To find which of 9 crystals that contain aluminium has a minimum direct gap of 5.52 eV within 0.10 eV, candidates are calculated one at a time with PBE0@PBE in GPAW. The geometries come from an earlier relaxation with PBE.

Already available for all candidates is the mean atomic mass, listed here:

\begin{tabular}{lr}
\hline
candidate & mean atomic mass (u) \\
\hline
Li3AlMo2As2O14 (P-1) & 27.9 \\
La5AlO9 (P3m1) & 57.7 \\
LuAlSe3 (C2/m) & 87.8 \\
Al5GaAs6 (P31m) & 54.5 \\
Al8As3P5 (Pm) & 37.2 \\
Al2SbP (R3m) & 51.7 \\
Al5GaN6 (P31m) & 24.1 \\
Al5GaP6 (P31m) & 32.5 \\
La2YAl3O9 (Cmmm) & 39.4 \\
\hline
\end{tabular}

Earlier results for crystals that contain aluminium show that those with a higher mean atomic mass mostly have a smaller minimum direct gap. This guides the choice of the next candidate. The first candidate is Al8As3P5, with a minimum direct gap of 3.09 eV. Too low, so Al5GaN6 is tried next, with a lower mean atomic mass of 24.1 u. Its result is 5.59 eV. This crystal is the one that was looked for, so the search ends after two runs.